### Finding the biaxial strain in the (001) plane that gives SrTiGeO5 (P2_1/c) a target density

Question: at which biaxial strain in the (001) plane does the density of SrTiGeO5 (P2_1/c) reach 4.637 g/cm³, within 0.010 g/cm³? Calculations with PBEsol in the unnamed plane-wave code answer it. Runs are available only at -2.4, -1.2, 0, +1.2 and +2.4 %.

First run: 0 %, giving 4.707 g/cm³. The value is too high, and stretching a crystal usually lowers its density. So +2.4 % comes next. It gives 4.564 g/cm³. A straight line through the last two runs reaches the target at about +1.2 %. The nearest setting available is +1.2 %. It gives 4.634 g/cm³. This meets the target of 4.637 g/cm³. No further runs.